Selection from crystals of space group C2/m by density

It was to be found which of 17 crystals of space group C2/m reaches a density of 5.41 g/cm³, within 0.50 g/cm³. For this, the candidates were calculated one at a time with LDA, using SIESTA.

The mean atomic mass is already known for every candidate and is listed below:

```
candidate,mean atomic mass (u)
Pd3Pt2,141.88
PdPtS2,91.41
MgZn2C3N6,22.93
PtSn3S8,67.31
ScAl2Ag3O6,43.21
VPt2S6,70.38
PdPtTe2,139.18
HfPtSe4,114.91
VPt2Se6,101.66
HfTi3O8,37.51
TiSnS4,49.14
MgHgPd2O4,62.72
Ni3Pt2,113.25
Li5TaO5,26.88
VPt2Te6,134.08
Sc4AlN5,27.68
HfTi2N3,52.71
```

The candidates were chosen with the help of earlier results for crystals of space group C2/m, in which a higher mean atomic mass mostly goes together with a higher density. For VPt2Se6, the first candidate, the density came out as 8.58 g/cm³. The result exceeded the target, and PtSn3S8, whose mean atomic mass was 67.31 u, was chosen for its lower mean atomic mass. It gave 5.44 g/cm³. The target of 5.41 g/cm³ is met within the tolerance, so this crystal is the one that was sought.